The task here is to find the share of Si replaced by Sn at which Si5GeN8 (Pm) has a lattice parameter b of 3.011 Å, allowing 0.020 Å either way. The calculations use PBEsol in VASP. The settings at which I am able to carry out runs are 0, 20, 60, 80 and 100 %.

The first run, at 0 %, gives 2.939 Å. Since I began at an extreme setting and the value was too low, every remaining candidate lies on one side of it. I therefore move to 20 % and obtain 3.019 Å. This is within the tolerance, so the search ends here.